### Screening crystals of space group R-3m by formation energy

Among 8 crystals of space group R-3m, we look for one with a formation energy of −0.37 eV/atom, to within 0.06 eV/atom. Candidates are calculated one after another with SCAN in VASP. Earlier calculations give the mean nearest-neighbour distance of each candidate:

| candidate | mean nearest-neighbour distance (Å) |
|---|---|
| HfTiC2 | 2.222 |
| CoPt3Si8 | 2.380 |
| Sc2SeS | 2.621 |
| Sc2PSe | 2.652 |
| BiSb3 | 2.957 |
| Ge2Sn2Se3S | 2.855 |
| Sc3GaN4 | 2.206 |
| Hf2Al3Ir | 2.704 |

The choice of candidate rests on a trend from earlier results for crystals of space group R-3m. Those with a larger mean nearest-neighbour distance mostly show a higher formation energy. The first candidate is Sc2PSe, with a formation energy of −1.83 eV/atom. Too low, so we move to a larger mean nearest-neighbour distance. For Ge2Sn2Se3S, with 2.855 Å, the result is −0.26 eV/atom. The result is too high. With a smaller mean nearest-neighbour distance of 2.704 Å, Hf2Al3Ir is next and gives −0.82 eV/atom. The search ends without a match. From the results so far and the rule that guided the search, the wanted crystal should have a mean nearest-neighbour distance between 2.704 Å and 2.855 Å. None of the untried candidates falls in that range. The closest result is that of Ge2Sn2Se3S, with −0.26 eV/atom.